This workflow looks for the biaxial strain in the (001) plane that brings the volume per atom of Sr2MgWO6 (I4/m) to 13.15 Å³, with a tolerance of 0.03 Å³. The calculations use PET-OMat-S in UPET. Calculations are possible at -1, 0, +1 and +2 %. Settings in between these values are not covered.

Starting at 0 %, the calculation returns 12.89 Å³. So far the value is too low. It is known that stretching a crystal usually gives it more volume, and this points to +2 % as the next setting. The run there returns 13.22 Å³. The target falls between the results for 0 % and +2 %, so a setting between them is chosen next: +1 %, which gives 13.05 Å³. No available setting meets the tolerance. The neighbouring settings +1 % and +2 % give results on either side of 13.15 Å³, and of the two, +2 % comes closest with 13.22 Å³. Interpolating linearly between them places the target near +1.6 %.